This part searches for a value of the strain along [001] under uniaxial stress that brings the volume per atom of Na4FeO3 (Cc) to 15.563 Å³. Results within 0.010 Å³ count as a match. The method is PET-OMat-S, and the program is UPET 0.3.1. We were limited to runs at -1, 0, +1 and +2 %.

A first run is made at -1 %. It gives 15.376 Å³.
So far the result is too low. Since stretching a crystal usually gives it more volume, the next setting should be 0 %. The run with 0 % gives 15.467 Å³.
I drew a straight line through the last two results. It meets the target at about +1.1 %. The nearest setting is +1 %, which gives 15.559 Å³.
This value is close enough to 15.563 Å³. No further runs are needed.